**Strain along [001] under uniaxial stress as a control on the volume per atom of CoNi3Ge4 (Pm)**

We ask at which strain along [001] under uniaxial stress the volume per atom of CoNi3Ge4 (Pm) reaches 12.930 Å³, within 0.008 Å³, and answer with PBEsol calculations in VASP 6.6.1. Runs are available at -3, -2, -1 and 0 % and at no other setting, so the answer must be one of these.

We begin at −2 %, which gives 12.914 Å³. So far the result is too low. We know that stretching a crystal usually gives it more volume. This points us to 0 %, and the run there gives 12.998 Å³. Since −2 % and 0 % bracket the target, we try −1 %, which lies between them, and get 12.955 Å³. Settings −2 % and −1 % are neighbours, and their results bracket 12.930 Å³. Neither result is close enough. We report −2 % as the closest, at 12.914 Å³, and a linear interpolation puts the target near −1.6 %.